## The mean nearest-neighbour distance of crystals of space group R-3m and the search for a target value

Among 9 crystals of space group R-3m, one with a mean nearest-neighbour distance of 2.8661 Å (tolerance 0.0300 Å) is sought. Each candidate is calculated in turn with r2SCAN+rVV10 in VASP.

The table gives the known mean atomic mass for every candidate.

| candidate | mean atomic mass (u) |
|---|---|
| B | 10.8 |
| Bi2Te2S | 141.0 |
| Sb2TeSe2 | 105.8 |
| ZrHfS4 | 66.3 |
| P | 31.0 |
| Mo2PSe2 | 76.2 |
| Bi4Te3 | 174.1 |
| GeSnN2 | 54.8 |
| PdBr2 | 88.7 |

Guide: for crystals of space group R-3m, earlier results show a larger mean nearest-neighbour distance mostly where the mean atomic mass is higher.

The first run, for B, gives 1.7196 Å.

The result is too low. Bi2Te2S, with the higher mean atomic mass of 141.0 u, follows and gives 3.0194 Å.

Above the target, so a lower mean atomic mass is needed: Sb2TeSe2, at 105.8 u, gives 2.8801 Å.

The result meets 2.8661 Å within the tolerance, and this crystal is the one looked for.